## Adjusting the thickness of a film with (11-20) faces to reach a set band gap in Sr2H3I (P-3m1)

The aim was to find the thickness of a film with (11-20) faces for which Sr2H3I (P-3m1) has a band gap of 2.678 eV, to a tolerance of 0.030 eV. Calculations were carried out with PBE in GPAW 26.7.0. Runs are available at 4.2, 6.4, 8.5 and 10.6 Å and at no other settings.

The first run was performed at 10.6 Å and gave 2.377 eV.

The result at the limiting setting was too low, which left a single direction open for the search. The value obtained with 8.5 Å was 2.583 eV.

As the shift was in the right sense but too small, the search continued to 6.4 Å, where the value was 2.670 eV.

With this value inside the tolerance, the search was concluded.